The question for this entry: at which share of As replaced by Sn does the lattice parameter b of Al8SbAs7 (C2) reach 5.770 Å, within 0.008 Å? We answer it with PBEsol calculations in the unnamed code. Calculations can be done at 0, 3.57, 7.14 and 14.29 %, and at no other setting.

Our first setting is 14.29 %. It gives 5.894 Å. With the first run at an end of the range and its value too high, there is just one side left to search. Next in line is 3.57 %, giving 5.772 Å. That is within the tolerance, so the search ends here.